Finding a set volume per atom among crystals of four elements

This search covers 11 crystals of four elements. The target volume per atom is 23.212 Å³, within 0.700 Å³. Candidates are calculated one after the other with r2SCAN+rVV10 in the unnamed code. For every candidate, the mean atomic mass is known in advance. It is listed below.

| candidate | mean atomic mass (u) |
|---|---|
| Cs3TlSn2Cl12 (P-4m2) | 70.33 |
| GaCu2Ag4Sn (Amm2) | 93.38 |
| TiSi3Sn2O12 (P2) | 31.20 |
| Ge4TeSeS2 (Pm) | 70.15 |
| NiCuAgSn (R3m) | 87.20 |
| La2ZrCoO6 (Fm-3m) | 52.40 |
| Na2GaCoO4 (C2/m) | 29.83 |
| Sb4Te4SeS (Pm) | 110.85 |
| ZnCu2GeSe4 (I-42m) | 72.62 |
| Sc2Ga5InN8 (P-42m) | 41.59 |
| TaInGe2O6 (P4/mmm) | 53.70 |

Earlier data on crystals of four elements: mean atomic mass and volume per atom mostly rise together. So a higher mean atomic mass points to a larger volume per atom. This guides the selection. First candidate: TiSi3Sn2O12. Its volume per atom comes out at 14.338 Å³. This is too low. The next choice is Ge4TeSeS2, whose mean atomic mass is higher, at 70.15 u. It gives 23.652 Å³. It matches 23.212 Å³ within the tolerance. The search ends with this crystal.